Matching a target minimum direct gap within crystals that contain nitrogen

The task is to find, among 14 crystals that contain nitrogen, one with a minimum direct gap of 1.0 eV within 0.1 eV. Each candidate is calculated in turn with PBE in SIESTA. The crystal structures were relaxed beforehand with another method, PBEsol. For all candidates, the mean atomic mass is given below:

| candidate | mean atomic mass (u) |
|---|---|
| Si2PbN4 (P2_1/m) | 45.6 |
| YAlGaN3 (C2/m) | 37.9 |
| TlAu3IN (P3m1) | 156.0 |
| Al2GaInN4 (P3m1) | 36.8 |
| Sc2InN3 (P2_1/m) | 41.1 |
| Al3InN4 (Pm-3m) | 31.5 |
| Sc4GaN5 (C2/m) | 32.0 |
| ScAlN2 (R-3m) | 25.0 |
| YAl4GaN6 (Cm) | 29.2 |
| MgSiN2 (Pna2_1) | 20.1 |
| YAl3Ga2N6 (P3m1) | 32.8 |
| GaAlN2 (R3m) | 31.2 |
| Y4Sc3InN8 (P2/m) | 44.8 |
| HfSi3Ge2N8 (Pm) | 37.1 |

Earlier results for crystals that contain nitrogen show that those with a higher mean atomic mass mostly have a smaller minimum direct gap. This guides the choice of the next candidate.

1. First comes Sc4GaN5. Its minimum direct gap is 1.3 eV.
2. Too high. Next is Sc2InN3, chosen for its higher mean atomic mass of 41.1 u, and it gives 1.3 eV.
3. That is too high, so a crystal with a higher mean atomic mass comes next: Si2PbN4, with a mean atomic mass of 45.6 u. It gives 1.1 eV.

Match found. The search is complete after three runs.